# Target formation energy within crystals of space group Cm that contain sulfur: candidate search

Which of 16 crystals of space group Cm that contain sulfur has a formation energy of −0.95 eV/atom, within 0.08 eV/atom? Candidates are calculated one after another with SevenNet-l3i5 in SevenNet 0.13.0.

Values of volume per atom already calculated for the candidates are collected in the following table.

| candidate | volume per atom (Å³) |
|---|---|
| Ge2As2Te4S | 27.9 |
| BaPb3S2O10 | 17.3 |
| Cd4TeSeS2 | 29.5 |
| Zn4TeSeS2 | 23.4 |
| Mg3Cd3Se2S4 | 20.5 |
| AlGa2InS6 | 22.4 |
| Hf2Si2SO7 | 12.6 |
| Cd6Te3Se2S | 32.4 |
| Cd4Se3S | 29.0 |
| HfSnSO3 | 14.8 |
| Mg3ZnS4 | 22.4 |
| Sc2GaInS6 | 22.3 |
| Na4SiGeS6 | 25.2 |
| Cd3TeSeS | 30.6 |
| Hg4TeSeS2 | 30.3 |
| Mg2Zn2Cd2SO5 | 15.1 |

Among crystals of space group Cm that contain sulfur, a larger volume per atom has mostly been found together with a higher formation energy in earlier calculations, and the search is guided accordingly.

1. The first candidate is Cd4Se3S, with a formation energy of −0.63 eV/atom.
2. Since the value is too high, Ge2As2Te4S is calculated next for its smaller volume per atom of 27.9 Å³. The result is −0.04 eV/atom.
3. Ge2As2Te4S does not follow the rule of thumb, as its result moved away from the target. The volume per atom thus does not account for everything, and the search is continued. Since the value is too high, Mg3Cd3Se2S4 is calculated next for its smaller volume per atom of 20.5 Å³. The result is −0.90 eV/atom.

The search among the crystals ends here, since this one fulfils the condition.